# Finding a crystal with a given density among crystals of space group P-6m2 that contain nitrogen

Here is our question. Which of 10 crystals of space group P-6m2 that contain nitrogen has a density of 11.91 g/cm³, within 0.30 g/cm³? We calculate the density for one candidate at a time, using SevenNet-0 in SevenNet 0.13.0. Before starting, look at the mean atomic mass. The table gives it for all candidates.

```
candidate,mean atomic mass (u)
ZrNbN2,53
WN2,71
VWN2,66
ZnSiN2,30
Zr3MoN4,53
HfTaN2,97
AlGaSbN,58
VMoN2,44
HfTiN2,64
TaNb3N4,64
```

Earlier work on crystals of space group P-6m2 that contain nitrogen gives us a hint. If the mean atomic mass is higher, the density is mostly higher as well. We follow this hint when choosing.

First we calculate HfTaN2. The result is 14.43 g/cm³. This result is too high. So we pick a crystal with a lower mean atomic mass. We choose WN2, whose mean atomic mass is 71 u. It gives 12.07 g/cm³. The result for WN2 is 12.07 g/cm³. That lies within the tolerance. The search ends here.